Tuning the volume per atom of CuInS2 (I-42d) through the share of S replaced by Te

To find the share of S replaced by Te at which CuInS2 (I-42d) attains a volume per atom of 24.433 Å³, within 0.400 Å³, we performed a series of r2SCAN calculations with VASP. Since runs are possible only at 0, 25, 50, 75 and 100 %, the answer is restricted to these values.

We began at 100 %, where the calculation yields 30.311 Å³. With the first run at the edge of the range giving too high a value, the search could continue in one direction only, and the run at 50 % then gave 25.382 Å³.

Although the change went the right way, it was too small, and the next calculation was therefore made further on, at 25 %. It yields 23.241 Å³. The search closed without success. Of the two adjacent settings 25 % and 50 %, whose results enclose the target of 24.433 Å³, 50 % comes nearer with 25.382 Å³, but still lies outside the tolerance, as does the other. Interpolating linearly between them gives about 39 % for the target.